### Volume per atom of CsScBr3 (cubic perovskite) as a function of share of Br replaced by Cl

Calculations with PET-MAD-S 1.6 in UPET 0.3.1 locate the share of Br replaced by Cl that brings the volume per atom of CsScBr3 (cubic perovskite) to 29.6 Å³, within 0.3 Å³. Values exist only at 0, 33.3, 66.7 and 100 %, with no intermediate settings.

The first run, at 0 %, gives 32.1 Å³. Since the result at the extreme setting was already too high, the search continues on the one remaining side with 66.7 %, which gives 28.7 Å³. Since the target falls between the runs at 0 % and 66.7 %, the next run, at 33.3 %, gives 30.4 Å³. Between the neighbouring settings 33.3 % and 66.7 %, the result passes 29.6 Å³, but neither setting comes within the tolerance. 33.3 % comes closest, with 30.4 Å³. A linear estimate puts the target at about 49 %.